# Search for the share of Li replaced by Na that yields a target lattice parameter c in LiTaO3 (R-3c)

The share of Li replaced by Na at which the lattice parameter c of LiTaO3 (R-3c) reaches 13.6298 Å, within 0.0030 Å, is determined from PBEsol calculations performed with VASP. The search was confined to the discrete settings 0, 25, 50, 75 and 100 %.

The first run, at 100 %, gives 13.6057 Å. The value from the first run at an extreme setting was found to be too low, which left settings on one side only. 75 % was taken next and gave 13.6081 Å.

The change was in the correct direction yet insufficient. A run further along, at 25 %, yields 13.6562 Å. A linear estimate from the last two runs places the target near 52 %, so the closest available setting, 50 %, is used next and yields 13.6298 Å. The result falls within the tolerance, and the search was terminated at this point.